This section determines the pressure at which InAu2 (P6_3/mmc) attains a density of 15.837 g/cm³, with a tolerance of 0.100 g/cm³. All runs use PET-OMat-S in UPET. Runs are possible at 0, 5, 10 and 15 GPa and at no other setting.

Starting at 5 GPa, we obtain 15.000 g/cm³.
The value so far is too low. It is known that pressure raises the density. The next setting is therefore 15 GPa, on the side this points to. It gives 16.073 g/cm³.
The results at 5 GPa and 15 GPa bracket the target. A run at 10 GPa, which lies between them, yields 15.585 g/cm³.
The results for 10 GPa and 15 GPa enclose the target of 15.837 g/cm³. These two settings are adjacent among those available. Neither is close enough to the target. The better of the pair is 15 GPa, at 16.073 g/cm³. A straight line through both results crosses the target at roughly 12.6 GPa.

The following table gathers the runs just described. Their order is the order of execution.

| pressure (GPa) | density (g/cm³) |
|---|---|
| 5 | 15.000 |
| 15 | 16.073 |
| 10 | 15.585 |